The question here is which of 13 crystals of three elements reaches an effective hole mass of 0.234 mₑ, give or take 0.050 mₑ. We calculated the effective hole mass one candidate at a time, using PBE in FLEUR. Before these calculations, the crystal structures had been relaxed with r2SCAN.

We start from the band gaps of the candidates, which were calculated before:

| candidate | band gap (eV) |
|---|---|
| LaLuO3 (R-3c) | 3.9 |
| KAgBr2 (P-3m1) | 2.3 |
| MgHgS2 (R3m) | 0.8 |
| LiCuCl2 (R-3m) | 1.9 |
| CdPbSe2 (P-4m2) | 0.8 |
| LiAuCl2 (R-3m) | 0.8 |
| ZrSiC2 (P3m1) | 0.9 |
| Li6BiSb (R-3m) | 0.5 |
| YNbO4 (P-4m2) | 1.7 |
| BaAg2S2 (I4/mmm) | 0.9 |
| ScInN2 (P3m1) | 1.2 |
| LaYO3 (R-3c) | 4.3 |
| NaBiO2 (I4_1/amd) | 1.0 |

Our choice was guided by earlier results for crystals of three elements, where those with a larger band gap mostly also have a larger effective hole mass. For ZrSiC2, our first candidate, we get an effective hole mass of 0.377 mₑ. Since this is too high, the next candidate should have a smaller band gap. We chose Li6BiSb (0.5 eV) and got 0.218 mₑ. That is close enough, so this is the one.